Which of 9 films that contain silicon comes to an electron affinity of 2.93 eV, within 0.09 eV, is found by calculating the candidates one after another with MS2 in GPAW 26.7.0. The atomic positions and cell shapes come from an earlier relaxation with PBEsol, a different method from the one used for the values themselves.

For each of the candidates, the band gap is known from previous calculations:

| candidate | crystal structure | film | band gap (eV) |
|---|---|---|---|
| CsRbSiI5Br(010) | Imm2 | 11.9 Å | 0.80 |
| SiGe3(11-20) | P3m1 | 5.9 Å, H-capped | 2.36 |
| Si4GeC(11-20) | P3m1 | 3.6 Å | 0.72 |
| SiC(11-20) | wurtzite | 9.2 Å, H-capped | 3.19 |
| SiO2(100) | rutile | 10.5 Å | 5.26 |
| Cs2SiF6(110) | Fm-3m | 12.5 Å | 7.06 |
| SiGe(11-20) | R-3m | 7.9 Å, H-capped | 1.58 |
| Si2GeC(11-20) | P3m1 | 3.4 Å | 0.15 |
| Si3Ge(11-20) | R3m | 3.9 Å, H-capped | 2.63 |

For films that contain silicon, earlier results suggest a useful rule: where the band gap is larger, the electron affinity is mostly smaller. This helps decide which candidate to try.

The first candidate is Si4GeC(11-20), whose electron affinity comes out at 4.39 eV. Too high, so we move to a larger band gap. The choice is Si3Ge(11-20), whose band gap is 2.63 eV, and its result is 2.75 eV. A linear estimate from the two latest results suggests a band gap of roughly 2.42 eV. Among those not yet tried, SiGe3(11-20) is nearest, with 2.36 eV. Its result is 2.92 eV. This result is within the tolerance, and so this crystal is the answer to the search.